The volume per atom of NaS (P6_3/mmc) as a function of strain along [0001] under uniaxial stress

For NaS (P6_3/mmc), the task is to locate the strain along [0001] under uniaxial stress that gives a volume per atom of 22.524 Å³, with a tolerance of 0.020 Å³. The runs are done with PBE in VASP. It is worth keeping in mind that the runs are limited to a fixed set of settings, namely -1, -0.5, 0, +0.5 and +1 %.

The search begins at 0 %, where the value is 22.600 Å³.

Our current result is too high. We know from physics that stretching a crystal usually gives it more volume. This points to −0.5 % as the next setting, and the calculation gives 22.514 Å³.

With this value inside the tolerance, the search is complete after two runs.

If we interpolate between the runs, the value 22.524 Å³ itself is reached at roughly −0.442 %.